**Finding the biaxial strain in the (0001) plane at which ZnCdSe2 (R3m) reaches the wanted mean nearest-neighbour distance**

The task is to find the biaxial strain in the (0001) plane giving ZnCdSe2 (R3m) a mean nearest-neighbour distance of 2.4860 Å, to within 0.0010 Å. Runs are done with PET-OMAD-S+D3(BJ) in UPET. At present, runs can be done only at 0, +1, +2 and +3 %.

The first result, at +2 %, is 2.4790 Å. The value so far is too low. Since stretching a crystal usually moves its atoms apart, the next run used +3 %, which gave 2.4864 Å. 2.4864 Å at +3 % meets the target of 2.4860 Å. Total: two runs. An interpolation between the runs gives about +2.95 % for exactly 2.4860 Å.